This search covers 13 crystals that contain tin. It seeks a minimum direct gap of 3.40 eV (tolerance 0.10 eV) and calculates it with G0W0@PBE in ABINIT 10.8.3 for one candidate at a time. All crystal structures had first been relaxed with PBE.

Already available for all candidates is the mean atomic mass:

<table>
<tr><th>candidate</th><th>structure</th><th>mean atomic mass (u)</th></tr>
<tr><td>RbSnBr3</td><td>cubic perovskite</td><td>88.8</td></tr>
<tr><td>HfSnO4</td><td>Cmmm</td><td>60.2</td></tr>
<tr><td>SnO2</td><td>Fd-3m</td><td>50.2</td></tr>
<tr><td>SnC</td><td>wurtzite</td><td>65.4</td></tr>
<tr><td>CsSnI2Cl</td><td>Pmmm</td><td>108.2</td></tr>
<tr><td>CsSnI2Cl</td><td>P4/mmm</td><td>108.2</td></tr>
<tr><td>ZrSnO4</td><td>P-4m2</td><td>45.7</td></tr>
<tr><td>SnO2</td><td>P4_2/mnm</td><td>50.2</td></tr>
<tr><td>SnSiO4</td><td>Cmmm</td><td>35.1</td></tr>
<tr><td>SrGaSnH</td><td>P3m1</td><td>69.3</td></tr>
<tr><td>RbSnIBr2</td><td>P4/mmm</td><td>98.2</td></tr>
<tr><td>CaSnO3</td><td>cubic perovskite</td><td>41.4</td></tr>
<tr><td>Li2SnN2</td><td>P-3m1</td><td>32.1</td></tr>
</table>

Among crystals that contain tin, a higher mean atomic mass has mostly gone with a smaller minimum direct gap in earlier results, and the choice follows this.

Calculated first, SnC has a minimum direct gap of 1.25 eV. Too low. Next comes SnSiO4, with a lower mean atomic mass of 35.1 u, giving 3.61 eV. Joining the last two results by a straight line points to a mean atomic mass of about 37.8 u. Among the rest, CaSnO3, at 41.4 u, is closest. Its result is 3.82 eV. The result for CaSnO3 moved away from the target, against the rule of thumb. Mean atomic mass is not all that counts. The search goes on. To lower the result, we choose a higher mean atomic mass. The candidate SnO2 (Fd-3m) (50.2 u) gives 3.34 eV. The match to 3.40 eV identifies this crystal as the one sought. Four runs were made in all.